### Tuning the density of states near the Fermi level of IrW (Pmma) by thickness of a film with (001) faces

At which thickness of a film with (001) faces does the density of states near the Fermi level of IrW (Pmma) come to 0.960 states/eV per atom, within 0.010 states/eV per atom? We answer this with calculations using PBE in VASP. Runs are possible only at 4.9, 9.7, 14.6 and 19.4 Å, and the search therefore stays within this set.

The first run, at 19.4 Å, gives 0.764 states/eV per atom. The first run uses the outermost setting and returns a value that is too low, so every remaining candidate lies on one side of it. The next run uses 9.7 Å and gives 0.858 states/eV per atom. The last step goes the right way but not far enough, so we continue to 4.9 Å. It gives 0.962 states/eV per atom. The result meets the target of 0.960 states/eV per atom within the tolerance, so the search stops here.